Here 13 films with (11-20) faces that contain selenium are screened for a minimum direct gap of 1.44 eV, within 0.09 eV. The minimum direct gap of each candidate is computed separately with PBEsol in VASP.

Earlier calculations give the mean nearest-neighbour distance of every candidate. These values are collected in the table below.

```
candidate          crystal structure   film  mean nearest-neighbour distance (Å)
NaSbTeSe(11-20)                  R3m  4.2 Å                                2.687
Be3HgSe2S2(11-20)                R3m  3.6 Å                                2.118
Pb5TeSe4(11-20)                 R-3m  4.4 Å                                2.838
ZnCdSe2(11-20)                  P3m1  4.1 Å                                2.421
Pb5SeS4(11-20)                  R-3m  4.2 Å                                2.708
NaInSe2(11-20)                  R-3m  9.9 Å                                2.703
ZnCdSeS(11-20)                  P3m1  8.1 Å                                2.363
CdHgSeS(11-20)                  P3m1  4.2 Å                                2.478
MgPbSeS(11-20)                 P-6m2  5.9 Å                                2.635
MgZnSeS(11-20)                  P3m1  6.0 Å                                2.353
Zn2CdSeS2(11-20)                P3m1  5.9 Å                                2.338
SnPb4Se3S2(11-20)               R-3m  6.4 Å                                2.748
Cd5Te2SeS2(11-20)                R3m  6.5 Å                                2.563
```

Within films with (11-20) faces that contain selenium, earlier results show a trend. Those whose mean nearest-neighbour distance is larger mostly have a minimum direct gap that is smaller. This trend guides which candidate is taken next.

The first candidate, ZnCdSeS(11-20), gives 1.97 eV. Since the result is too high, CdHgSeS(11-20) is chosen next for its larger mean nearest-neighbour distance of 2.478 Å. It yields 1.81 eV. A straight line through the last two results puts the target at a mean nearest-neighbour distance of about 2.744 Å. Of the crystals left, SnPb4Se3S2(11-20) comes nearest (2.748 Å) and gives 0.22 eV. A straight line through the last two points indicates a mean nearest-neighbour distance of about 2.541 Å, and Cd5Te2SeS2(11-20), whose mean nearest-neighbour distance of 2.563 Å is the nearest among the rest, returns 1.51 eV. This value is within the tolerance. The search thus ends after four runs with this crystal.